I wanted to find which of 10 crystals of the CsCl type has a Fermi velocity of 14.86 ×10⁵ m/s, within 0.30 ×10⁵ m/s, calculating the Fermi velocity for one candidate at a time with LDA+SOC in Elk. I took the structures from an earlier relaxation at the PBEsol level. The candidates and their known mean atomic mass are as follows.

| candidate | mean atomic mass (u) |
|---|---|
| CdAu | 155 |
| AlIr | 110 |
| BeNi | 34 |
| HfRh | 141 |
| YZn | 77 |
| ZnNi | 62 |
| MnNi | 57 |
| AlPt | 111 |
| AlRu | 64 |
| AlCo | 43 |

Among crystals of the CsCl type, earlier results indicate that a higher mean atomic mass usually comes with a higher Fermi velocity. This tells me which candidate to try.

My first calculation was for AlPt. It gave 9.26 ×10⁵ m/s.

Since the value falls short of the target, I took CdAu, whose mean atomic mass is higher at 155 u. The result was 14.90 ×10⁵ m/s.

That matches the target of 14.86 ×10⁵ m/s within the tolerance, so this is the crystal I was after.